## Finding the strain along [010] under uniaxial stress at which BaSb2 (P2_1/m) has the desired density

Calculations with PBE, run in VASP 6.6.1, are used to find the strain along [010] under uniaxial stress that gives BaSb2 (P2_1/m) a density of 5.72 g/cm³ within 0.01 g/cm³. The runs are restricted to the settings -3, -1.5, 0, +1.5 and +3 %. Intermediate values cannot be computed.

A first run is made at 0 %. It gives 5.80 g/cm³. The value obtained is too high. Physically, stretching a crystal usually lowers its density. The search accordingly proceeds to +1.5 %, with a result of 5.76 g/cm³. The last two runs, joined by a straight line, point to about +3.0 %. At +3 %, the nearest setting available, the result is 5.72 g/cm³. This agrees with the target of 5.72 g/cm³ within the tolerance. The search stops.